**Finding the pressure at which SiGePb2C4 (P3m1) has the desired effective hole mass**

The aim is to find the pressure at which the effective hole mass of SiGePb2C4 (P3m1) comes to 0.38 mₑ, within 0.01 mₑ. Calculations with PW91 in PySCF are used for this. The crystal structures had been relaxed beforehand with a different method, PBE. Only the settings 0, 5, 10 and 15 GPa are available for runs.

The search begins at 0 GPa, with a result of 0.26 mₑ.

The first value, obtained at the extreme setting, falls short of the target. Only one side is left open, and the next run, with 10 GPa, gives 0.35 mₑ.

From a straight line through the last two points, about 13.3 GPa is expected to meet the target. The nearest setting is 15 GPa, and it gives 0.38 mₑ.

The target is 0.38 mₑ, and this result falls within the tolerance. The search ends after three runs.